**Picking a candidate from crystals that contain oxygen with a given minimum direct gap**

Out of 11 crystals that contain oxygen, the goal is one with a minimum direct gap of 5.0 eV, within 0.2 eV. Candidates are calculated one after another with PBEsol+D3(BJ) in Quantum ESPRESSO. The crystal structures were relaxed beforehand with PBEsol, not with the method used for these values. Here are the candidates with their mean atomic mass, which is known beforehand.

| candidate | structure | mean atomic mass (u) |
|---|---|---|
| RbLaAu4O8 | I-4 | 81 |
| AlGa2InO6 | Cm | 38 |
| InHO2 | Pmn2_1 | 37 |
| CaMgC2O6 | R-3 | 18 |
| ZnCdSn2O6 | R3 | 51 |
| CaZnC2O6 | R-3 | 23 |
| SiO2 | P3_121 | 20 |
| MgGa4CdO8 | F-43m | 39 |
| Ca2Zn3O5 | R3m | 36 |
| MgCdSn2O6 | R3 | 47 |
| MgZn2O3 | Cmc2_1 | 34 |

Looking at earlier results for crystals that contain oxygen, the ones with a higher mean atomic mass mostly show a smaller minimum direct gap, so the mean atomic mass serves as a guide in the choice. Starting with InHO2, the result is 2.0 eV. To bring the value up, the next candidate needs a lower mean atomic mass. That is CaMgC2O6, with 18 u, which gives 5.5 eV. Fitting a straight line to the last two results gives a mean atomic mass of about 21 u. The remaining candidate closest to that is SiO2 (20 u), and it comes out at 6.0 eV. So SiO2 didn't follow the trend. Its result is further off, and the mean atomic mass is evidently not all that counts. We are above the target, so I chose Ca2Zn3O5, which has a higher mean atomic mass (36 u). The calculation gives 1.3 eV. A linear estimate from the last two results suggests a mean atomic mass of about 23 u. Among those left, CaZnC2O6 is closest with 23 u. Its result is 5.0 eV. So this crystal is the one, found after five runs.